Setting the minimum direct gap of WSeS (P-6m2) by varying the biaxial strain in the (0001) plane

We look for the biaxial strain in the (0001) plane that brings the minimum direct gap of WSeS (P-6m2) to 1.173 eV, allowing a tolerance of 0.020 eV. The calculations use PBE+D3(BJ) in VASP. Since calculations could be done at 0, +1.5, +3 and +4.5 % only, the question must be answered among these values.

At 0 %, the starting point, the result is 1.537 eV. Too high at the outermost setting: the remaining candidates all lie on one side. Moving to +1.5 %, we obtain 1.346 eV. A linear estimate based on the last two results gives about +2.9 %. The closest setting available is +3 %, and there the result is 1.180 eV. We have thus reached 1.173 eV within the tolerance, and the search finishes here.